Which of these 10 crystals that contain aluminium has an electronic permittivity of 4.276, to within 0.060? We work through them one at a time with PBEsol in VASP. From earlier calculations we already know the band gap of every candidate. Here they are:

```
candidate   structure  band gap (eV)
Al3InN4         P-43m           2.47
AlGa2InO6          R3           2.62
YAlGaN3          P2_1           2.34
Sc2AlIn3N6       C2/m           1.68
AlH3             Pnnm           3.02
Al2Se2S          Imm2           2.09
LuYAl2O6       P4/mmm           2.90
NbAlO4       P2_12_12           2.27
LuAlO3       P6_3/mmc           3.39
YV2AlO8           I-4           2.05
```

A useful guide for crystals that contain aluminium: in earlier results, a larger band gap mostly came with a lower electronic permittivity. We choose candidates with this in mind.

The first candidate is NbAlO4. Its electronic permittivity comes out as 5.524. That is too high, so next we take a crystal with a larger band gap: AlGa2InO6, whose band gap is 2.62 eV. It gives 4.247. That meets the target of 4.276 within the tolerance, and the search stops here.